**Screening crystals that contain tin for a target minimum direct gap**

Sought among 11 crystals that contain tin: a minimum direct gap of 1.077 eV, within 0.100 eV. Candidates are calculated one at a time with SCAN in VASP. Crystal structures relaxed with PBEsol before these calculations.

Known mean atomic mass of each candidate:

| candidate | structure | mean atomic mass (u) |
|---|---|---|
| Sr2ZrSnO6 | Pmm2 | 48.12 |
| Si6SnC7 | R3m | 26.52 |
| BaZr2SnO6 | P4/mmm | 53.45 |
| SnS | Cmcm | 75.38 |
| Sn4Se3S5 | Cm | 72.67 |
| Sr3ZrSn2O9 | Cmmm | 49.03 |
| SrSnO3 | P4/mbm | 50.87 |
| GeSnO4 | P6_3 | 42.56 |
| SnS2 | I4/m | 60.94 |
| ZrTiSn2O6 | P4/mmm | 47.25 |
| SnC | zinc blende | 65.36 |

Earlier results for crystals that contain tin show that a higher mean atomic mass mostly goes with a smaller minimum direct gap. This guides the choice of candidates.

For BaZr2SnO6, the first candidate, minimum direct gap is 3.270 eV. Above the target, so a higher mean atomic mass is tried next. SnS, at 75.38 u, gives 1.020 eV. This crystal is the one looked for, and the search ends here.